Which of 9 crystals of space group P-6m2 has a transverse speed of sound of 3.14 km/s, within 0.08 km/s? Transverse speed of sound is calculated for one candidate at a time with LDA in VASP.

Each candidate is listed with its known mean atomic mass.

```json
[
  {"candidate": "TaNbN2", "mean atomic mass (u)": 75.5},
  {"candidate": "CsBa2PCl2", "mean atomic mass (u)": 84.9},
  {"candidate": "Cr3Ge2", "mean atomic mass (u)": 60.2},
  {"candidate": "NaVSeS", "mean atomic mass (u)": 46.2},
  {"candidate": "Y4As2S3", "mean atomic mass (u)": 66.8},
  {"candidate": "SiGe", "mean atomic mass (u)": 50.4},
  {"candidate": "NaTaSeS", "mean atomic mass (u)": 78.7},
  {"candidate": "WMo3N4", "mean atomic mass (u)": 66.0},
  {"candidate": "Sc2AlGaO6", "mean atomic mass (u)": 28.3}
]
```

Trend used for selection, valid for crystals of space group P-6m2: a higher mean atomic mass usually goes with a lower transverse speed of sound, according to earlier results.

The first candidate is CsBa2PCl2. Its transverse speed of sound is 1.80 km/s. Since the value is below the target, Cr3Ge2 is chosen for its lower mean atomic mass (60.2 u). Result: 3.04 km/s. This is too low, so a crystal with a lower mean atomic mass is next: SiGe, with 50.4 u. It gives 3.79 km/s. The search ended without a match. Based on the results so far and the rule that guided the search, the wanted crystal should have a mean atomic mass between 50.4 u and 60.2 u. None of the untried candidates lies in that range. The closest result was that of Cr3Ge2, at 3.04 km/s.